Among 12 crystals that contain calcium, we look for one with a maximum zone-centre phonon frequency without LO shift of 851 cm⁻¹, to within 30 cm⁻¹. Calculations use MACE-MPA-0 in MACE, one candidate per run. From earlier calculations, the bulk modulus of each candidate is already known:

| candidate | bulk modulus (GPa) |
|---|---|
| CaTa2O6 (P4_2/mnm) | 173.2 |
| CaLi4HgSn2 (R-3m) | 27.7 |
| BaCa2Sb2 (Cmc2_1) | 31.3 |
| CaRu2PbO6 (Imm2) | 156.7 |
| CaOsS3 (I4/mcm) | 108.1 |
| SrCaZn5Ni5 (Cmm2) | 80.2 |
| CaPbO2 (P-6m2) | 96.2 |
| Ca3GaO (Pm-3m) | 53.2 |
| Ca5S4O (I4/mmm) | 56.9 |
| CaSc2Si2O8 (P-3c1) | 77.8 |
| CaHf2Pb2 (P4/nmm) | 60.0 |
| CaMg4Mn (P-6m2) | 30.0 |

We choose candidates with one rule in mind: in earlier results for crystals that contain calcium, those with a higher bulk modulus mostly had a higher maximum zone-centre phonon frequency without LO shift.

Candidate one: Ca3GaO. Result: 264 cm⁻¹. Because the result is too low, CaRu2PbO6 is calculated next. Its bulk modulus of 156.7 GPa is higher, and it yields 532 cm⁻¹. The result is below the target, which points to a crystal with a higher bulk modulus. For CaTa2O6, with a bulk modulus of 173.2 GPa, the value obtained is 865 cm⁻¹. This crystal meets the target, and the search ends after three runs.